## Strain along [100] under uniaxial stress and the volume per atom of Be2Ge2Pb (P4/nmm)

At which strain along [100] under uniaxial stress does the volume per atom of Be2Ge2Pb (P4/nmm) reach 16.94 Å³, within 0.01 Å³? Calculations with PBEsol in VASP answer this. We can compute results at 0, +1.5, +3 and +4.5 %, and at no other setting.

We start at 0 %. The result is 16.75 Å³. The value so far is too low. It is known that stretching a crystal usually gives it more volume. The next run therefore used +3 % and gave 16.85 Å³. The last two runs suggest, on a straight line, about +5.7 %. So the next run is at +4.5 %, the nearest setting. It gives 16.94 Å³. This is within the tolerance, and the search ends.